We want the biaxial strain in the (010) plane at which WMo3Si8 (Immm) has a volume per atom of 13.605 Å³, to within 0.020 Å³. The runs below use r2SCAN in VASP 6.6.1. Keep in mind that the calculations are available at 0, +0.5, +1 and +1.5 % and at no other settings.

The first run, at +1.5 %, gives 13.733 Å³. The current value is too high, and stretching a crystal usually gives it more volume. This points to +1 % as the next setting. The run gives 13.619 Å³. That meets the target within the tolerance, which ends the search after two runs.